A crystal with the chosen maximum zone-centre phonon frequency without LO shift among crystals of two elements

The question is which of 9 crystals of two elements has a maximum zone-centre phonon frequency without LO shift of 277.7 cm⁻¹, within 10.0 cm⁻¹. The maximum zone-centre phonon frequency without LO shift is calculated for one candidate at a time with PBEsol in Quantum ESPRESSO. The candidates and their known mean atomic masses are:

\begin{tabular}{lrr}
\hline
candidate & structure & mean atomic mass (u) \\
\hline
NbSe & Pm-3m & 86 \\
PtAs2 & Pa-3 & 115 \\
PbO2 & rutile & 80 \\
TiB & rock salt & 29 \\
MgZn & CsCl type & 45 \\
YP & rock salt & 60 \\
MnPb & CsCl type & 131 \\
GaIr & CsCl type & 131 \\
NaS & P6\_3/mmc & 28 \\
\hline
\end{tabular}

The choice is guided by earlier results for crystals of two elements. In these, crystals with a higher mean atomic mass mostly have a lower maximum zone-centre phonon frequency without LO shift. GaIr is calculated first and gives 179.9 cm⁻¹. Since the value is too low, a lower mean atomic mass is needed. NbSe has 86 u and gives 300.6 cm⁻¹. Too high, so I pick PtAs2, whose mean atomic mass is higher at 115 u. Its result is 280.9 cm⁻¹. With this, the crystal that meets the target of 277.7 cm⁻¹ is found, and the search ends.